# Finding the pressure that gives NaAuTe4 (P2/c) the wanted lattice parameter c

This search looks for the pressure that brings the lattice parameter c of NaAuTe4 (P2/c) to 10.0912 Å, within 0.0200 Å, using PBE in VASP. We can run at 0, 2, 4 and 8 GPa, nothing in between.

First run at 0 GPa gives 10.2563 Å.

Current result too high, and pressure usually shortens the lattice parameters, so the search moves to 2 GPa. Result: 10.1011 Å.

Close enough to 10.0912 Å, and the search stops here.